## Tuning the film height of ZrSnTe2Se2 (single layer) by biaxial strain in its plane

At which biaxial strain in its plane does the film height of ZrSnTe2Se2 (single layer) reach 3.711 Å, within 0.006 Å? This is determined by calculations with PBE in VASP. The available settings are limited to -1.2, 0, +1.2 and +2.4 %.

Starting at +2.4 %, a value of 3.675 Å is found.

With the first value too low and the first setting already at the edge of the range, all remaining candidates lie on one side. The run at +1.2 % followed, giving 3.713 Å. This is within the tolerance, and the search ends.